Which of 12 films with (110) faces has a work function of 4.23 eV, within 0.04 eV? The work function is calculated with PBEsol in GPAW for one candidate at a time.

The table below lists the mean nearest-neighbour distance of every candidate, taken from earlier calculations.

| candidate | crystal structure | film | mean nearest-neighbour distance (Å) |
|---|---|---|---|
| VNiSi(110) | half-Heusler | 5.7 Å | 2.299 |
| CaB6(110) | Pm-3m | 14.6 Å | 1.850 |
| LiBi(110) | P4/mmm | 21.3 Å | 3.081 |
| Sc2ZnPt(110) | Heusler | 6.9 Å | 2.755 |
| Ti2AlGa(110) | Pmmm | 9.2 Å | 2.748 |
| Co2NiGe(110) | Heusler | 5.9 Å | 2.386 |
| FeRh(110) | CsCl type | 10.5 Å | 2.541 |
| HfTiSi4(110) | F222 | 6.3 Å | 2.486 |
| NiGe(110) | Pnma | 8.7 Å | 2.288 |
| TaVRu2(110) | P4/mmm | 6.2 Å | 2.569 |
| Ga2Cu(110) | – | 10 Å, Ga at the surface | 2.487 |
| Ti2ZnPd(110) | – | 9 Å, Pd at the surface | 2.620 |

The choice relies on earlier results for films with (110) faces: where the mean nearest-neighbour distance is larger, the work function is mostly smaller.

Co2NiGe(110) is calculated first: 4.92 eV. Too high. Next is Sc2ZnPt(110), with the larger mean nearest-neighbour distance of 2.755 Å, giving 3.74 eV. From a straight line through the last two points, the target corresponds to a mean nearest-neighbour distance of about 2.602 Å. Ti2ZnPd(110), at 2.620 Å, comes nearest among those left and yields 4.25 eV. Ti2ZnPd(110) meets the target of 4.23 eV with 4.25 eV, after three runs.